### The band gap of crystals that contain magnesium and the search for a specified value

Calculations with PW91, performed in SIESTA for one candidate at a time, are used to find which of 13 crystals that contain magnesium has a band gap of 2.6 eV to within 0.1 eV. The mean nearest-neighbour distance of each candidate is known from earlier calculations and is listed below.

| candidate | mean nearest-neighbour distance (Å) |
|---|---|
| MgO (Pm-3n) | 2.0043 |
| Mg3P2 (Pn-3m) | 2.6349 |
| MgCd2S3 (P3m1) | 2.5105 |
| MgZnAl4O8 (F-43m) | 1.9450 |
| Na2Mg2SeC (Pmm2) | 2.4857 |
| KMgBi (P4/nmm) | 3.2526 |
| MgSnN2 (R3m) | 2.0820 |
| MgSnN2 (P3m1) | 2.0839 |
| MgO (P4_2/mnm) | 1.9794 |
| MgCdAuSn (F-43m) | 3.0492 |
| MgZnGa4O8 (F-43m) | 2.0092 |
| Lu2MgAl (Heusler) | 3.1100 |
| MgZnIn4O8 (F-43m) | 2.1072 |

Since earlier results for crystals that contain magnesium show a smaller band gap mostly where the mean nearest-neighbour distance is larger, the candidates are chosen with this in view.

1. The search begins with MgCd2S3, which gives 1.7 eV.
2. Since the result is too low, the search moves to a smaller mean nearest-neighbour distance. The candidate MgZnIn4O8, whose mean nearest-neighbour distance is 2.1072 Å, gives 1.4 eV.
3. Against the expected tendency, MgZnIn4O8 gives a value further from the target. This shows that the mean nearest-neighbour distance alone does not determine the outcome, and the search proceeds. As the result falls short of the target, the next candidate should have a smaller mean nearest-neighbour distance. MgZnAl4O8, at 1.9450 Å, is chosen and yields 4.3 eV.
4. According to a linear estimate based on the last two results, the target corresponds to a mean nearest-neighbour distance of about 2.0401 Å. MgZnGa4O8, at 2.0092 Å, is the closest candidate remaining and gives 2.6 eV.

The search among the crystals is therefore complete, with this crystal meeting the target of 2.6 eV.